Target: a melting point of 1835.31 K for AlPt (P2_13), with a tolerance of 20.00 K. The setting to vary is the pressure, and the calculations use r2SCAN in VASP 6.6.1. Melting points come from a machine-learned potential, with a correction to r2SCAN. The settings available for the runs are 0, 2, 4 and 8 GPa, and no others.

At 0 GPa, the first result is 1665.64 K. The value from the first run, made at the extreme setting, is too low. With only one direction left, we take 2 GPa next. The result is 1764.35 K. A straight line through the last two runs reaches the target at about 3.4 GPa. The nearest available setting is 4 GPa, which gives 1826.83 K. That result is close enough to the target of 1835.31 K, and we stop after three runs.